Which of 9 crystals with the zinc-blende structure has a lattice parameter a of 5.7613 Å, within 0.0300 Å? Candidates are calculated one by one with BEEF-vdW in VASP 6.6.1. The table lists the known mean atomic mass of each candidate.

```json
[
  {"candidate": "HgSe", "mean atomic mass (u)": 140},
  {"candidate": "GaSb", "mean atomic mass (u)": 96},
  {"candidate": "GaP", "mean atomic mass (u)": 50},
  {"candidate": "GaF", "mean atomic mass (u)": 44},
  {"candidate": "HgTe", "mean atomic mass (u)": 164},
  {"candidate": "HgS", "mean atomic mass (u)": 116},
  {"candidate": "BAs", "mean atomic mass (u)": 43},
  {"candidate": "GaAs", "mean atomic mass (u)": 72},
  {"candidate": "BeTe", "mean atomic mass (u)": 68}
]
```

Earlier results for crystals with the zinc-blende structure show that a higher mean atomic mass mostly comes with a larger lattice parameter a. This guides the choice of candidate. GaP is run first and gives 5.5195 Å. This lies below the target. A crystal with a higher mean atomic mass is tried next: BeTe, at 68 u. The result is 5.6869 Å. Line through the last two results: mean atomic mass ≈ 76 u. Nearest candidate left is GaAs at 72 u. It gives 5.7797 Å. Target met. This crystal ends the search after three runs.